### Crystals of space group I-4 screened for a target minimum optical phonon frequency

Calculations with PET-MAD-S 1.6 (UPET 0.3.1) were run on one candidate after the other to find which of 10 crystals of space group I-4 has a minimum optical phonon frequency of 174.36 cm⁻¹, with a tolerance of 6.00 cm⁻¹.

Listed below is the bulk modulus for each candidate, as known from earlier calculations.

| candidate | bulk modulus (GPa) |
|---|---|
| ZrSi4C5 | 199.27 |
| Zn2GaPN4 | 188.86 |
| MgAg2GeSe4 | 47.24 |
| MgAg2GeS4 | 54.52 |
| MgAg2GeTe4 | 42.10 |
| YAlAg2H8 | 51.67 |
| BeAg2SnS4 | 60.62 |
| ZnCdSi2As4 | 66.43 |
| NaInW2O8 | 98.22 |
| LiAl2AgTe4 | 36.54 |

In earlier results for crystals of space group I-4, a higher bulk modulus usually came with a higher minimum optical phonon frequency. Candidates were selected with this in mind.

Calculation starts with YAlAg2H8, which gives 53.47 cm⁻¹.

Below target. Next is Zn2GaPN4, chosen for its higher bulk modulus (188.86 GPa), with the result 176.45 cm⁻¹.

This matches 174.36 cm⁻¹ within the tolerance, and the search ends with this crystal.